Determination of the strain along [100] under uniaxial stress that yields a prescribed volume per atom in Ti4Ni4Si3Ge (Pm)

Calculations with PET-OMat-S in UPET 0.3.1 are used to find the strain along [100] under uniaxial stress for which Ti4Ni4Si3Ge (Pm) attains a volume per atom of 13.36 Å³, to within 0.01 Å³. The settings considered here are restricted to -1, -0.5, 0, +0.5 and +1 %.

A first calculation at 0 % gives 13.38 Å³.

It is known that stretching a crystal usually gives it more volume. With the current value too high, the calculation was therefore repeated at -1 %, which yielded 13.33 Å³.

A straight line through the last two runs reaches the target at about -0.40 %. The nearest available setting, -0.5 %, gives 13.36 Å³.

This lies within the tolerance, and the search was concluded after three runs.